Screening of crystals of space group R3 by minimum direct gap

A minimum direct gap of 2.507 eV, within 0.100 eV, is the target of this search among 14 crystals of space group R3. For each candidate, the minimum direct gap is obtained from a separate PBEsol calculation in GPAW 26.7.0. Relaxed structures from PBE served as input for the calculations reported here.

The following table gives the known mean atomic mass of every candidate.

```
candidate   mean atomic mass (u)
ScAl2BiO6                  40.39
AlGa2N3                    34.74
Ga2InP3                    57.86
Li2NbSbS6                  42.09
Si3Sn                      50.74
AlGa2P3                    43.23
GaIn2BiSe6                 98.22
NaLiNb2O6                  31.17
AlGa2As3                   65.20
Fe2SnPbO6                  53.36
LiNbMoO6                   32.42
NaLiTa2O6                  48.78
Sc2GaInS6                  46.68
Li2NbPS6                   33.01
```

The choice of candidates is guided by earlier results for crystals of space group R3, in which a higher mean atomic mass mostly goes with a smaller minimum direct gap. The calculation of Si3Sn is carried out first and gives 0.338 eV. This result is below the target, so a crystal with a lower mean atomic mass is taken next: NaLiNb2O6, whose mean atomic mass is 31.17 u. It gives 3.215 eV. From the last two results, a linear estimate points to a mean atomic mass of roughly 35.99 u. Among those left, AlGa2N3 is closest with 34.74 u. It returns 2.449 eV. This is within the tolerance around the target of 2.507 eV, so this crystal is the one sought. The search is ended after three runs.